Calculations with PBE in VASP were used to find the pressure that brings the volume per atom of FeRuSb2O6 (C2/m) to 12.040 Å³ within 0.100 Å³. The computed settings are restricted to 0, 5, 10 and 20 GPa.

At 0 GPa, the first calculation yields 12.827 Å³. The value obtained so far is too high, and pressure lowers the volume per atom. The search therefore moved to 10 GPa, where the result is 11.604 Å³. From a straight line through the previous two runs, the target is expected at about 6.4 GPa. The next run was therefore made at 5 GPa and gives 12.300 Å³. Between the adjacent settings 5 GPa and 10 GPa the result passes the target of 12.040 Å³, but at neither setting is it within the tolerance. The best available setting is 5 GPa (12.300 Å³). Interpolating linearly gives approximately 6.9 GPa.

Table of all runs, in order of execution:

| pressure (GPa) | volume per atom (Å³) |
|---|---|
| 0 | 12.827 |
| 10 | 11.604 |
| 5 | 12.300 |